## Searching crystals of three elements for a given density

One at a time, 10 crystals of three elements are calculated with rev-vdW-DF2 in CP2K until one has a density of 5.85 g/cm³, within 0.30 g/cm³. Known in advance for every candidate is its mean atomic mass, given here.

```
candidate         mean atomic mass (u)
NbSnS4 (C2/m)                     56.6
Zn3CdS4 (P-43m)                   54.6
Rb2PdF6 (Fm-3m)                   43.5
KNaCl2 (P-3m1)                    33.2
CaCuP (P6_3/mmc)                  44.9
In2TeSe (R3m)                    109.1
TaNbN2 (P-6)                      75.5
B4As3N (P-43m)                    35.3
In2TeSe (P3m1)                   109.1
ZrTa2C3 (P-3m1)                   81.5
```

For crystals of three elements, earlier results link a higher mean atomic mass with a higher density in most cases. That trend steers the choice of candidate.

First candidate: KNaCl2. It gives 2.10 g/cm³. Since the value is too low, TaNbN2 is chosen for its higher mean atomic mass of 75.5 u. Its result is 10.99 g/cm³. On a linear estimate the target needs a mean atomic mass of about 51.0 u. Among the remaining candidates, Zn3CdS4 is closest at 54.6 u. Its result is 4.23 g/cm³. Joining the last two points with a straight line gives a mean atomic mass near 59.6 u. NbSnS4, with 56.6 u, is nearest among the rest and gives 4.32 g/cm³. The search ended without a match. The results so far and the rule guiding the search put the mean atomic mass of the wanted crystal between 56.6 u and 75.5 u. No untried candidate falls in that range. The closest result was that of NbSnS4, at 4.32 g/cm³.